This search looked for the strain along [010] under uniaxial stress that brought the mean nearest-neighbour distance of CdPb5Te6 (C2/m) to 3.175 Å, within 0.001 Å, using PBE calculations in the unnamed plane-wave code. The settings open to the runs were limited to 0, +1.5, +3 and +4.5 %.

A first run was made at 0 %, giving 3.199 Å. Starting from an extreme setting gave a value that was too high. With every remaining setting on one side, +1.5 % was tried next, and the result was 3.197 Å. The direction was right, but the target was not yet reached, so +3 % came next and gave 3.187 Å. The straight line through the two latest points met the target at about +4.8 %. At +4.5 %, the nearest available setting, the result was 3.175 Å. This met the target within the tolerance. In all, four runs were made.

The runs described above are collected in the table below, in the order in which they were performed.

```
strain (%)  mean nearest-neighbour distance (Å)
0                                         3.199
1.5                                       3.197
3                                         3.187
4.5                                       3.175
```